Matching a set value of estimated Vickers hardness in a screen of crystals of space group P-43m

Among 8 crystals of space group P-43m, one with an estimated Vickers hardness of 5.14 GPa, within 0.30 GPa, was sought. The estimated Vickers hardness was calculated for one candidate at a time with SIESTA at the WC level.

Values of mean nearest-neighbour distance from earlier calculations are collected below for all candidates.

| candidate | mean nearest-neighbour distance (Å) |
|---|---|
| SiC7 | 1.637 |
| Ga4As3P | 2.424 |
| GaIn3Sb4 | 2.748 |
| Si5Sn3 | 2.479 |
| Si7Ge | 2.374 |
| Si7C | 2.132 |
| Al3InP4 | 2.407 |
| Ga3InSb4 | 2.697 |

In earlier results for crystals of space group P-43m, candidates with a larger mean nearest-neighbour distance mostly showed a lower estimated Vickers hardness. The search is directed accordingly. The calculations began with Ga4As3P, whose estimated Vickers hardness came out as 6.64 GPa. The value exceeds the target. Accordingly, Si5Sn3, whose mean nearest-neighbour distance is larger at 2.479 Å, was calculated next and yielded 6.24 GPa. A result above the target was obtained, so Ga3InSb4 was selected, having a larger mean nearest-neighbour distance of 2.697 Å. The calculation gave 3.88 GPa. The search was stopped after three runs. As follows from the results collected and the rule applied, the wanted crystal should have a mean nearest-neighbour distance between 2.479 Å and 2.697 Å. No candidate in this interval remains to be tried. Of the values obtained, 6.24 GPa for Si5Sn3 came closest to 5.14 GPa.